For ZrHf2Al (Pmm2), the aim is a strain normal to the plane of 0.757 %, within 0.090 %. The biaxial strain in the (010) plane is varied, and each setting is calculated with PET-MAD-S 1.6 in UPET. The accessible settings are limited to -1.6, -0.8, +0.8 and +1.6 %.

The first setting tried is -0.8 %. It gives 0.527 %. So far the value is too low. The relevant fact is that a crystal that is stretched in a plane usually gets thinner across it. Accordingly, -1.6 % is tried next. Its result is 0.957 %. Between -1.6 % and -0.8 % there is no further setting to try. The target of 0.757 % lies between their results, yet both miss the tolerance. The nearer result, 0.957 %, belongs to -1.6 %. A linear estimate puts the crossing at about -1.23 %.